In this exercise, we look for the strain along [100] under uniaxial stress at which Ba2HfTiO6 (P4/mmm) has a volume per atom of 13.547 Å³, to within 0.020 Å³. The calculations use vdW-DF-cx in SIESTA. The available runs cover -3.6, -2.4, -1.2 and 0 %, and no other settings.

We start at 0 % and get 13.578 Å³. At this point the result is too high, and stretching a crystal usually gives it more volume. The search therefore continues with -1.2 %, which yields 13.492 Å³. None of the available settings works. The results for the neighbouring settings -1.2 % and 0 % lie on either side of 13.547 Å³, each outside the tolerance. The best we can offer is 0 %, at 13.578 Å³. A straight line between the two results gives about -0.4 % for the target.